### Screening crystals of space group P3m1 by minimum direct gap

I looked for one of 10 crystals of space group P3m1 with a minimum direct gap of 4.3 eV within 0.1 eV, calculating the candidates one by one with mBJ in VASP. Bear in mind that the structures were relaxed with a different method, r2SCAN, before these runs.

The mean atomic mass of every candidate is already known and is listed below.

\begin{tabular}{lr}
\hline
candidate & mean atomic mass (u) \\
\hline
SiC & 20.05 \\
BeSiN2 & 16.28 \\
MgZn2O3 & 33.84 \\
Mg4Te2SeS & 57.93 \\
AlGaInSb3 & 96.13 \\
Zn4TeSe3 & 78.25 \\
Cd4TeSe3 & 101.77 \\
MgHg2O3 & 78.91 \\
MgCd2O3 & 49.52 \\
GaInAs2 & 83.60 \\
\hline
\end{tabular}

Past results for crystals of space group P3m1 show the mean atomic mass and minimum direct gap moving in opposite directions for the most part, with a higher mean atomic mass generally meaning a smaller minimum direct gap. That shaped the order of the search. MgCd2O3 was calculated first and gave a minimum direct gap of 1.9 eV. Too low, so I moved to a crystal with a lower mean atomic mass, namely BeSiN2 (16.28 u), which gave 4.9 eV. Going by a straight line through the last two results, the target should lie at a mean atomic mass near 22.93 u. I chose SiC (20.05 u), the closest of those not yet tried, and got 4.1 eV. No luck, I'm sorry to say. The search is done, and whilst the results and the guiding rule suggest a mean atomic mass somewhere from 16.28 u to 20.05 u, there isn't an untried candidate within those bounds. Of everything tested, SiC came nearest, at 4.1 eV.